This brief records a search among 12 silver-doped crystals for a change in volume per atom of 4.2 % (tolerance 0.1 %). Each candidate is calculated in turn with the unnamed code at the PBEsol level. The distance to the site's neighbours of each candidate is known from earlier calculations and is listed below.

| candidate | crystal structure | defect | mean distance to neighbours (Å) |
|---|---|---|---|
| MgZn7O8 | Amm2 | Ag-doped, cell of 32 atoms | 2.1921 |
| VPt3 | Cu3Au type | Ag-doped, cell of 32 atoms | 2.7590 |
| Ni2CuAu3Sn2 | Amm2 | Ag-doped, cell of 32 atoms | 2.7869 |
| BaYCuS3 | Cmcm | Ag-doped, cell of 36 atoms | 2.4951 |
| GeO2 | P4_12_12 | Ag-doped, cell of 24 atoms | 1.9522 |
| MgPt5P | P4/mmm | Ag-doped, cell of 28 atoms | 2.8091 |
| ZnTe | wurtzite | Ag-doped, cell of 36 atoms | 2.7002 |
| MgTiGeO5 | Amm2 | Ag-doped, cell of 48 atoms | 2.2693 |
| PaIr3 | P4/mmm | Ag-doped, +2.4% biaxial strain in the (001) plane, cell of 32 atoms | 2.9048 |
| Ta2Si | I4/mcm | Ag-doped, cell of 24 atoms | 3.0147 |
| RuB2 | Pmmn | Ag-doped, cell of 48 atoms | 2.2684 |
| LaAlO3 | R-3c | Ag-doped, cell of 40 atoms | 2.0878 |

Among silver-doped crystals, a larger distance to the site's neighbours has in earlier results mostly gone together with a smaller change in volume per atom. The search makes use of this tendency.

1. Ag-doped Ta2Si is calculated first. Its change in volume per atom is 0.0 %.
2. Since the value falls short of the target, the next candidate has a smaller distance to the site's neighbours. This is Ag-doped GeO2 (1.9522 Å), which yields 4.2 %.

This candidate satisfies the target within the tolerance, which completes the search after two runs.